Finding the share of Ga replaced by In at which GaN (wurtzite) reaches a target mean nearest-neighbour distance

To find the share of Ga replaced by In that brings the mean nearest-neighbour distance of GaN (wurtzite) to 1.9541 Å (tolerance 0.0040 Å), we ran a series of PBEsol calculations in the unnamed plane-wave code. Only the settings 0, 12.5, 50, 75 and 100 % are accessible in the present set of runs.

The first run, at 100 %, gives 2.1563 Å.

50 % was tried next, because the first run, made at the end of the range of settings, gave a value that was too high and left candidates on one side only. It gave 1.9988 Å.

Continuing beyond the previous setting to 12.5 % gives 1.9554 Å.

This lies within the tolerance, and the search for 1.9541 Å ended after three runs.